Finding the pressure that gives TiAl2CoNi2 (Amm2) the wanted density

At which pressure does the density of TiAl2CoNi2 (Amm2) reach 6.56 g/cm³, within 0.02 g/cm³? We answered this with calculations using PBEsol in VASP. The available runs are restricted to 0, 4, 8 and 12 GPa, and intermediate settings were not computed.

A first calculation at 0 GPa yields 6.29 g/cm³. It is known that pressure raises the density. As the value so far is too low, the search turned to 8 GPa, where the result was 6.57 g/cm³. This is within the tolerance, which ends the search after two runs.